Searching films that contain selenium for a target ionisation energy

Which of 11 films that contain selenium has an ionisation energy of 5.9 eV, to within 0.1 eV? The ionisation energy is calculated for one candidate at a time, with r2SCAN in GPAW.

For each candidate the band gap is known from earlier work, and the values are shown below.

| candidate | crystal structure | film | band gap (eV) |
|---|---|---|---|
| PbSe(110) | rock salt | 11.0 Å | 0.266 |
| Li2Se(110) | antifluorite | 17.0 Å | 3.634 |
| SnPbTeSe(100) | P4/nmm | 8.8 Å | 0.770 |
| Hg2TeSe(11-20) | R3m | 9.1 Å | 0.935 |
| Li2InSbSe4(100) | I-4m2 | 5.6 Å | 0.938 |
| Zn2BeSe2S(11-20) | P3m1 | 5.7 Å | 2.557 |
| ZnSe(10-10) | P6_3mc | 6.9 Å | 2.092 |
| SnPb2Se3(11-20) | P-3m1 | 8.6 Å | 1.053 |
| Pb4Te2SeS(010) | C2/m | 8.8 Å | 1.358 |
| HgSe(110) | zinc blende | 8.7 Å | 0.872 |
| CdSe(10-10) | wurtzite | 14.9 Å | 1.422 |

Earlier results for films that contain selenium show that those with a larger band gap mostly have a higher ionisation energy, and we use this to guide the choice. We start with Zn2BeSe2S(11-20). Its ionisation energy is calculated to be 6.2 eV. Too high. A smaller band gap should help, so ZnSe(10-10) is next, with a band gap of 2.092 eV. It gives 5.9 eV. As this falls within the tolerance, the search ends with this crystal, after two runs in total.